# Which biaxial strain in the (001) plane gives LaIrSi3 (I4mm) the volume per atom I want

I wanted the biaxial strain in the (001) plane at which LaIrSi3 (I4mm) has a volume per atom of 18.507 Å³, to within 0.050 Å³. To find it, I ran PBE in Quantum ESPRESSO 7.5. Runs are possible at -2, -1, 0, +1 and +2 % and at no other settings.

At 0 % the result is 18.279 Å³. The result so far is too low. Since stretching a crystal usually gives it more volume, I moved to +1 %, which gives 18.507 Å³. The target of 18.507 Å³ is met within the tolerance, and the search stops.